This workflow looks for the biaxial strain in the (111) plane that brings the band gap of AlP (zinc blende) to 2.276 eV, with a tolerance of 0.010 eV. The calculations use HSE06 in Quantum ESPRESSO 7.5. Before these calculations, the structures had been relaxed with a different method, r2SCAN. Calculations are possible at -2.4, -1.6, -0.8 and 0 %. Settings in between these values are not covered.

A first run is made at 0 %. It gives 2.338 eV. The first run used the setting at one end of the available range, and its result was too high. Only settings on one side of it remain, so the next run uses -0.8 %, which gives 2.278 eV. That is close enough to the target of 2.276 eV, and the search stops after two runs.